Here is our question. At which pressure does the mean nearest-neighbour distance of AlInO3 (C2/m) reach 1.8384 Å, within 0.0008 Å? We answer it with PBE calculations in VASP 6.6.1. Keep in mind that only a few settings are available. They are 0, 2, 4 and 6 GPa.

The first run is at 0 GPa. It gives 1.8553 Å.

The current value is too high. Here the physics helps, since pressure usually brings the atoms closer together. The next setting is therefore 4 GPa. It gives 1.8436 Å.

A straight line through the two latest points crosses the target at roughly 5.8 GPa. So we go to 6 GPa, the nearest setting. This gives 1.8383 Å.

This result is within the tolerance. No more runs are needed.